We search 10 crystals of 5 elements for a Debye temperature of 340.28 K within 8.00 K. The Debye temperature of each candidate is calculated separately with PBEsol in the unnamed code.

Earlier calculations provide the volume per atom for every candidate. The following table collects these values.

| candidate | structure | volume per atom (Å³) |
|---|---|---|
| CdAg2GeSe2S2 | Fmm2 | 23.915 |
| Sr2Li2SeSF2 | P4mm | 17.793 |
| MgZnCd2TeSe3 | P1 | 27.510 |
| CdAg2PbTeS3 | Cm | 26.470 |
| Al2GaInCu4O8 | C2/m | 11.072 |
| Rb2KTaNb2O9 | P3m1 | 13.112 |
| CdAu2PbTeS3 | Cm | 26.463 |
| AlGaIn2AsP3 | Cm | 23.315 |
| CdCu2PbTeS3 | Cm | 23.472 |
| Ga2CuAgTe2S2 | C2 | 23.599 |

We rely on a trend found in earlier results for crystals of 5 elements. A larger volume per atom there mostly comes with a lower Debye temperature. This trend informs which candidate to try.

The first calculation, for CdAg2GeSe2S2, gives 201.34 K. The result is below the target. A smaller volume per atom is chosen next: Sr2Li2SeSF2, with 17.793 Å³, which gives 363.16 K. The value lies above the target. The next choice is AlGaIn2AsP3, with a larger volume per atom of 23.315 Å³. It gives 340.76 K. The search ends with AlGaIn2AsP3, whose value of 340.76 K meets the target. This required three runs.